At which pressure does the mean nearest-neighbour distance of Ga3InSb4 (Amm2) come to 2.6611 Å, within 0.0030 Å? I tried to answer this with r2SCAN calculations in VASP 6.6.1. I could only run the calculations at 0, 1, 2 and 4 GPa, so the answer has to come from those settings.

I started at 0 GPa and got 2.6798 Å. So far the value was too high. It is well established that pressure usually brings the atoms closer together, so the next setting to try was 2 GPa, and it gave 2.6467 Å. A straight line through the last two runs reaches the target at about 1.1 GPa. The nearest setting available is 1 GPa, and it gives 2.6620 Å. That result lies within the tolerance, so three runs were all it took.